Below, 16 crystals that contain titanium are examined one at a time until one has a density within 0.30 g/cm³ of 5.22 g/cm³. Each density is calculated with PET-MAD-S 1.6 in UPET 0.3.1.

The table below gives the mean atomic mass of every candidate, which is known beforehand.

| candidate | mean atomic mass (u) |
|---|---|
| TiW3 (P4/mmm) | 149.8 |
| Ti3GeO8 (P3m1) | 28.7 |
| Ti3NiSi4 (Pmm2) | 39.3 |
| Na2TiCrO6 (P4/mmm) | 24.2 |
| Ti6AlSiC4 (P-6m2) | 32.5 |
| HfTi3Si8 (Amm2) | 45.6 |
| TiNbN2 (P-3m1) | 42.2 |
| ScTiCN (R3m) | 29.7 |
| Ti2GeC (P6_3/mmc) | 45.1 |
| TiVSi4 (F222) | 35.2 |
| ZrTiGe2 (Amm2) | 71.1 |
| Ti7CN6 (R-3m) | 30.8 |
| Ti2MoCN2 (I4/mmm) | 38.6 |
| TiRuCN (Cm) | 43.7 |
| TiMoN2 (P-3m1) | 43.0 |
| TiTa3C3 (R3m) | 89.5 |

The choice is guided by what earlier results show for crystals that contain titanium: where the mean atomic mass is higher, the density is mostly higher as well.

For the first candidate, TiTa3C3, the density comes out as 12.38 g/cm³.

The value is too high, which points to a lower mean atomic mass. The next choice, Na2TiCrO6 at 24.2 u, yields 3.78 g/cm³.

A straight line through the last two results puts the target at a mean atomic mass of about 35.1 u. Of the remaining candidates, TiVSi4 comes nearest (35.2 u), and it gives 4.46 g/cm³.

From a linear estimate based on the last two results, the target should lie at a mean atomic mass of roughly 47.5 u. We take HfTi3Si8, whose mean atomic mass of 45.6 u is nearest, and get 5.17 g/cm³.

This is the crystal we were looking for, and the search ends here.